Using Stillinger-Weber in LAMMPS, we calculate the elastic constant C44 of 10 crystals of space group R3m one after the other until one reaches 34.90 GPa within 0.70 GPa.

The starting point is the mean nearest-neighbour distance of each candidate, which earlier calculations supply as follows.

```
candidate   mean nearest-neighbour distance (Å)
Zn3Cd5SeS7                                2.432
Cd2TeS                                    2.613
Cd4HgTe5                                  2.803
Hg5Te2Se2S                                2.648
ZnCdSeS                                   2.427
Cd5Hg2TeS6                                2.544
Cd5TeS4                                   2.547
Zn3CdSe3S                                 2.431
Zn7Se2S5                                  2.360
Zn3Hg5Se7S                                2.524
```

The choice of the next candidate follows a trend seen in earlier results for crystals of space group R3m: a larger mean nearest-neighbour distance mostly comes with a lower elastic constant C44.

A first calculation, for Cd2TeS, returns 25.60 GPa. Too low a value calls for a smaller mean nearest-neighbour distance. With 2.432 Å, Zn3Cd5SeS7 fits, and its calculation yields 34.25 GPa. This crystal matches the target 34.90 GPa and ends the search after two runs.